The surface energy of films that contain niobium: selecting a candidate with a desired value

To find a crystal with a surface energy of 1.20 J/m², within 0.07 J/m², among 10 films that contain niobium, the candidates are calculated successively with PET-MAD-S 1.6+D3(BJ) in UPET.

Previous calculations supply the following values of the mean nearest-neighbour distance for the candidates.

| candidate | crystal structure | film | mean nearest-neighbour distance (Å) |
|---|---|---|---|
| NbAs(110) | I4_1md | 7.3 Å | 2.55 |
| NbO2(110) | I4_1/a | 6.9 Å | 1.93 |
| NbNO(110) | I4_1md | 5.6 Å | 1.88 |
| MgNb2S4(001) | Pnnm | 5.0 Å | 2.39 |
| NbP(110) | I4_1md | 7.0 Å | 2.45 |
| NbAlO4(100) | C2/m | 17.5 Å | 1.86 |
| Ba2LaNbO6(010) | C2/m | 12.3 Å | 2.15 |
| NbVO5(100) | Pmn2_1 | 3.7 Å | 1.74 |
| LaNbO4(101) | I4_1/a | 14.6 Å | 1.95 |
| NbVBi2O8(100) | I-4m2 | 11.1 Å | 1.86 |

Previous results for films that contain niobium indicate that the surface energy is mostly higher where the mean nearest-neighbour distance is larger. This relation informs the selection.

For MgNb2S4(001), the first candidate, the calculation yields 1.67 J/m². The result lies above the target. A candidate with a smaller mean nearest-neighbour distance is therefore selected, namely Ba2LaNbO6(010), at 2.15 Å, and its calculation yields 1.30 J/m². Since the value exceeds the target, the next candidate should have a smaller mean nearest-neighbour distance. The choice falls on LaNbO4(101) (1.95 Å), which gives 1.20 J/m². This identifies the crystal sought, and the search concludes after three runs.